At which biaxial strain in the (100) plane does the density of Fe2Ni5Pt (Pmmm) reach 11.219 g/cm³, within 0.010 g/cm³? We answer this with EAM calculations in LAMMPS 22 Jul 2025. The choice of setting is limited to -3.6, -2.4, -1.2 and 0 %.

The search begins at 0 %, which gives 11.031 g/cm³.

So far the value is too low. We know that stretching a crystal usually lowers its density. The search therefore moves to -2.4 % and obtains 11.215 g/cm³.

This value is within the tolerance of the target. The search took two runs in total.